Search of crystals of 5 elements for a crystal of given formation energy

Question: which of 10 crystals of 5 elements reaches a formation energy of -0.50 eV/atom, within 0.10 eV/atom? I compute candidates one by one using MACE-MPA-0 in MACE. Known volumes per atom from earlier calculations, one per candidate:

```
candidate      structure  volume per atom (Å³)
HfSiGeSnO8           I-4                 10.29
CdCu2SiTe3Se          Cm                 27.54
SrCaTiSnO6          Pmmm                 12.79
MgCdHg2Te3S           Pm                 33.74
LiTaNbAgO6            R3                 12.04
HfTiTa4Nb4C10       P2/m                 11.31
Y2Re4Si2BC          C2/m                 16.00
Al2In2SbAs2P          Pm                 26.77
BaCaZrHfO6           I-4                 14.23
Ti3Co2NiSi2Ge         Pm                 13.32
```

Among crystals of 5 elements, a larger volume per atom has mostly gone with a higher formation energy in earlier results. This guides which candidate I try next.

1. My first run is for HfSiGeSnO8. The formation energy is -2.47 eV/atom.
2. Since the value falls short, I move to a larger volume per atom and choose Al2In2SbAs2P (26.77 Å³). The result is -0.29 eV/atom.
3. Above the target, so the next candidate should have a smaller volume per atom. Y2Re4Si2BC, at 16.00 Å³, gives -0.50 eV/atom.

It matches the target of -0.50 eV/atom, and I stop after three runs.